PBEsol calculations in VASP are used to find the biaxial strain in its plane at which the minimum direct gap of GeSb2Te4 (single layer) equals 0.506 eV to within 0.004 eV. Runs are available at -0.75, 0, +0.75 and +1.5 % and at no other settings.

A first calculation at +1.5 % returns 0.471 eV.

With the starting setting at the edge of what is available and its result below the target, the search can only proceed in one direction. It moves to +0.75 %, where the calculation returns 0.506 eV. That is within the tolerance, and the search stops here, after two runs in total.